## Which of the crystals of three elements has the wanted effective hole mass

The target was an effective hole mass of 1.540 mₑ, within 0.060 mₑ, and the candidates were 10 crystals of three elements. I calculated them one at a time with LAK in VASP. The geometries came from an earlier relaxation with r2SCAN. The table below lists the minimum direct gap of each candidate, taken from earlier calculations.

```
candidate	minimum direct gap (eV)
Ga8As5P3 (P2)	1.946
Zn2CdO3 (Cmc2_1)	0.857
In5As4P (Imm2)	0.713
YScN2 (P4/nmm)	0.658
Cd5SeS4 (R3m)	1.489
Nb8Ag2O21 (C2/m)	2.134
HfSn3O8 (Pmmm)	2.627
ZnCd7Se8 (P3m1)	1.451
ScAuC (P6_3mc)	0.539
CsYSe2 (R-3m)	3.032
```

Among crystals of three elements, earlier results showed minimum direct gap and effective hole mass mostly rising together: a larger minimum direct gap usually meant a larger effective hole mass. This guided the choice. The first candidate was ZnCd7Se8, and its effective hole mass came out as 0.349 mₑ. The result fell short, so the next pick was HfSn3O8, which has a larger minimum direct gap (2.627 eV). That gave 1.574 mₑ. Since that was close enough to 1.540 mₑ, this crystal was the one sought.